### Search over pressure for a chosen mean nearest-neighbour distance in TiC (rock salt)

Aim: find the pressure at which TiC (rock salt) has a mean nearest-neighbour distance of 2.109 Å, within 0.001 Å. Calculations with LDA in CP2K. Only the following settings are open for runs: 0, 2, 4 and 8 GPa.

Run 1, at 0 GPa, gives 2.128 Å. The value is too high. Pressure usually brings the atoms closer together, so the search moves to 4 GPa, which gives 2.119 Å.

A linear estimate gives about 8.4 GPa. Run at 8 GPa, nearest possible: 2.110 Å. The target was 2.109 Å, and this result is within tolerance. Done.